Finding a target band gap among crystals of space group Cc

Among 15 crystals of space group Cc, we look for one with a band gap of 3.962 eV, within 0.100 eV. We calculate candidates one by one with HSE06 in VASP 6.6.1. The calculations start from crystal structures that PBEsol has already relaxed.

We already know the mean atomic mass of every candidate, as the table shows.

\begin{tabular}{lr}
\hline
candidate & mean atomic mass (u) \\
\hline
Cd4Te3Se & 113.93 \\
Ga2S3 & 47.13 \\
Li2HgSiTeSe3 & 75.88 \\
LiAsSe2 & 59.95 \\
MgCd3Te4 & 108.99 \\
Al2S3 & 30.03 \\
ZnCd2Te3 & 112.17 \\
BiSbS3 & 85.38 \\
Al3InAs4 & 61.93 \\
Cd2PbS3 & 88.03 \\
In2S3 & 65.16 \\
Cd4SiS6 & 60.92 \\
YAlGaN3 & 37.94 \\
LiAgSe3C & 60.62 \\
ScBiO3 & 60.39 \\
\hline
\end{tabular}

Among crystals of space group Cc, a higher mean atomic mass mostly goes with a smaller band gap, according to earlier results. This guides our next pick.

1. First we calculate ZnCd2Te3, which gives a band gap of 1.751 eV.
2. That is too low, so we turn to a crystal with a lower mean atomic mass: ScBiO3, with 60.39 u. It gives 3.822 eV.
3. We fit a straight line to the last two results and read off a mean atomic mass of about 56.89 u. Next is LiAsSe2, whose mean atomic mass of 59.95 u is closest. It gives 0.727 eV.
4. Contrary to the rule of thumb, LiAsSe2 takes us further from the target. Clearly, the mean atomic mass is not all that counts. We need a higher value, so we choose YAlGaN3, with a lower mean atomic mass of 37.94 u. Its result is 3.595 eV.
5. A linear estimate from the last two results points to a mean atomic mass of about 35.12 u. We take Al2S3, at 30.03 u the closest remaining candidate, and obtain 3.999 eV.

So this is the crystal we want. The search takes five runs in total.